## Search over biaxial strain in the (010) plane for the target minimum optical phonon frequency of SiSn (Fmmm)

This search looks for the biaxial strain in the (010) plane at which the minimum optical phonon frequency of SiSn (Fmmm) comes to 70.24 cm⁻¹, within 0.50 cm⁻¹, using PET-OMat-S in UPET. We can run calculations only at -3.6, -2.4, -1.2 and 0 %.

The search begins at 0 %, with a result of 75.06 cm⁻¹. An extreme setting gives the first value, and that value is too high. The search therefore continues on the one remaining side with -2.4 %, which returns 70.35 cm⁻¹. This value falls within the tolerance, and the search concludes.